On the biaxial strain in the (0001) plane required for a prescribed minimum direct gap of Bi2Te3 (R-3m)

The target is a minimum direct gap of 0.295 eV for Bi2Te3 (R-3m), within 0.009 eV. The corresponding biaxial strain in the (0001) plane is located by a sequence of RPBE+D3 calculations in GPAW. All values refer to crystal structures that had been relaxed with PBE+D3(BJ) in an earlier step. Within the present scheme, calculations are possible exclusively at -1, 0, +1 and +2 %.

The first run, at 0 %, gives 0.356 eV. The first result lies above the target, but the direction in which to proceed cannot be inferred from one run. At -1 %, the value is 0.421 eV. From a linear estimate based on the last two runs, the target lies at about +0.9 %. The next run is therefore made at +1 %, the nearest available setting, and gives 0.294 eV. The result is within the tolerance, so the search is complete after three runs.